Target transverse strain for Li3FeN2 (Ibam): search over strain along [010] under uniaxial stress

The question for Li3FeN2 (Ibam) is which strain along [010] under uniaxial stress gives a transverse strain of 0.11 % within 0.01 %. Runs with PET-OMat-S in UPET settle it. Only the settings -1, -0.5, +0.5 and +1 % can be computed, and the search is restricted to them.

The first run, at +1 %, gives −0.10 %. So far the result is too low. It is known that a crystal that is stretched in one direction usually shrinks across it. This points to −0.5 % as the next setting, which yields 0.05 %.

A straight line through the last two runs reaches the target at about −1.10 %. The nearest available setting is −1 %, which gives 0.11 %. This is within the tolerance, so the search stops here.